Finding the share of Y replaced by Sc that gives Y4ZrHfO10 (Amm2) the wanted density

The task is to determine the share of Y replaced by Sc that brings the density of Y4ZrHfO10 (Amm2) to 4.80 g/cm³ ± 0.03 g/cm³, by calculations with SevenNet-0 in SevenNet 0.13.0. Runs can be performed at 0, 25, 50, 75 and 100 % and at no other settings.

At 0 %, the starting point, the result is 5.11 g/cm³. A value too high at the extreme setting leaves settings on one side only. Of these, 25 % comes next. Its result is 4.99 g/cm³. The last two runs, joined by a straight line, meet the target near 65 %. Of the available settings, 75 % is closest. It gives 4.72 g/cm³. A straight line through the last two runs reaches the target at about 60 %. The nearest available setting is 50 %, which gives 4.86 g/cm³. No setting meets the tolerance. The target of 4.80 g/cm³ lies between the results for 50 % and 75 %, which are neighbouring settings, but neither result is close enough. The closer is 50 %, with 4.86 g/cm³. A straight line between the two results reaches the target at about 61 %.